Search among films that contain arsenic for a chosen work function

Among 12 films that contain arsenic, which has a work function of 4.63 eV, within 0.07 eV? To find out, we calculated the work function of one candidate at a time with PBE in GPAW.

The following table lists the mean nearest-neighbour distance of each candidate, taken from earlier calculations.

```
candidate,crystal structure,film,mean nearest-neighbour distance (Å)
CaV2As2(11-20),P-3m1,5.9 Å,2.493
BaCoCuAs2(100),I-4m2,8.3 Å,2.535
TiAlAs(010),Fdd2,11.1 Å,2.627
TaAsP(001),P2/m,12.0 Å,2.499
B6As2PN3(10-10),P31m,4.5 Å,1.618
CoPdAs(001),Pnma,10.4 Å,2.394
GaAs(11-20),NiAs type,3.8 Å,2.632
BaNiCuAs2(100),I-4m2,4.2 Å,2.493
Ni3As4P2(111),–,"10 Å, P at the surface",2.489
Na4PdPtAs4(100),C2/m,20.4 Å,2.727
BeSnAs2(11-20),R3m,6.0 Å,2.363
Fe2As(100),P4/nmm,9.2 Å,2.434
```

Earlier results for films that contain arsenic show that those with a larger mean nearest-neighbour distance mostly have a smaller work function. We use this to guide the choice of candidates.

1. The search begins with TaAsP(001). Its work function is 3.85 eV.
2. This is below the target, so we turned to BeSnAs2(11-20), whose mean nearest-neighbour distance of 2.363 Å is smaller. Its result is 5.21 eV.
3. A straight line through the last two results puts the target at a mean nearest-neighbour distance of about 2.421 Å. Of the candidates left, Fe2As(100) comes nearest (2.434 Å), and it gives 4.57 eV.

With this result, the crystal is identified after three runs.